For DyPtBi (half-Heusler), we search for the biaxial strain in the (001) plane that brings the volume per atom to 24.684 Å³, allowing a deviation of 0.050 Å³. All runs use PBEsol in VASP. Only the following settings are available for runs: 0, +1.2, +2.4 and +3.6 %.

Starting at +2.4 %, we find 25.341 Å³.
Our current result is too high. We know that stretching a crystal usually gives it more volume, and this tells us to move to 0 %. There the value is 24.666 Å³.
Since this is within the tolerance, the search is finished after two runs.